The c-axis product of resistivity and mean free path of Ca2N (R-3m) depends on the biaxial strain in the (0001) plane. We look for the biaxial strain in the (0001) plane that gives 238.3 ×10⁻¹⁶ Ω m², within 0.8 ×10⁻¹⁶ Ω m². For this we run PBEsol calculations in the unnamed plane-wave code. Only a fixed set of settings is available. These are -1.5, -0.75, 0, +0.75 and +1.5 %.

At +1.5 %, the first run gives 253.3 ×10⁻¹⁶ Ω m². The first run was made at an extreme setting. Its result was too high. That leaves only the settings on one side. The next choice is 0 %, which gives 249.2 ×10⁻¹⁶ Ω m². The direction was right, but the step was too small. The next run is at -0.75 %. The result is 244.3 ×10⁻¹⁶ Ω m². A linear estimate from the last two runs points to about -1.67 %. We take the nearest setting, -1.5 %. The result is 237.8 ×10⁻¹⁶ Ω m². This value is close enough to the target. No further runs are needed.